## Finding the pressure at which ZnO (wurtzite) reaches a set density

The question is at which pressure the density of ZnO (wurtzite) comes to 5.53 g/cm³, within 0.01 g/cm³. The runs use PBE in VASP 6.6.1. Calculations can be done at 0, 2, 4, 6 and 8 GPa and at no other setting.

Run 1 is at 0 GPa. It gives 5.45 g/cm³. Result so far: too low. From physics, pressure raises the density. The search therefore continues with 4 GPa, which gives 5.61 g/cm³. Drawing a straight line through the last two results points to about 2.0 GPa. The next run is at 2 GPa, the nearest possible. It gives 5.53 g/cm³. The target 5.53 g/cm³ is met within the tolerance. The search ends here.